Which of 9 crystals that contain gallium has a minimum direct gap of 1.178 eV, within 0.060 eV? I calculated the minimum direct gap with PBE+D4 in CP2K, one candidate at a time.

Earlier calculations give the mean nearest-neighbour distance of all candidates, as listed below.

| candidate | mean nearest-neighbour distance (Å) |
|---|---|
| AlGa3As2P2 (Cm) | 2.39 |
| AlGa2As2P (I-4m2) | 2.41 |
| Ga2TeSe (P-3m1) | 2.52 |
| AlGa2Sb3 (P6_3mc) | 2.66 |
| GaP (zinc blende) | 2.36 |
| GaP (R-3m) | 2.29 |
| Ga4As3P (P3m1) | 2.42 |
| GaAlN2 (P-4m2) | 1.91 |
| Ga4PN3 (Imm2) | 1.97 |

For crystals that contain gallium, earlier results indicate that a larger mean nearest-neighbour distance mostly goes with a smaller value of minimum direct gap, and I chose the candidates with this in mind.

I started with Ga2TeSe, which gives 0.303 eV.

Since the result is too low, the next candidate has a smaller mean nearest-neighbour distance. I chose GaP (R-3m) (2.29 Å), which gives 1.181 eV.

This crystal is the one I was looking for.